Calculations with PW91 in SIESTA are used to find the thickness of a film with (110) faces at which InAs (zinc blende) has a minimum direct gap of 0.976 eV, to within 0.006 eV. The calculations used crystal structures that had been relaxed beforehand with PBEsol. The choice is limited to 6.5, 8.6, 10.8 and 12.9 Å, because runs were possible only at these settings.

A first run at 10.8 Å results in 0.762 eV. Too low so far, and with only one run the direction is not known. A second run at 6.5 Å gives 0.993 eV. With the target between the values at 6.5 Å and 10.8 Å, the next setting is 8.6 Å, which gives 0.977 eV. This result, 0.977 eV at 8.6 Å, lies close enough to 0.976 eV, and the search stops here.